Which strain along [0001] under uniaxial stress gives Gd2SeO2 (P-3m1) a density of 7.77 g/cm³, within 0.01 g/cm³? Calculations with PBE, carried out in VASP, settle this. Runs can be carried out at -3.6, -2.4, -1.2 and 0 %, and at no other setting.

A first run at 0 % gives 7.73 g/cm³.

So far the value is too low. The relevant fact is that stretching a crystal usually lowers its density. Accordingly, −1.2 % is tried next. Its result is 7.77 g/cm³. This lies within the tolerance of the target, and the search ends.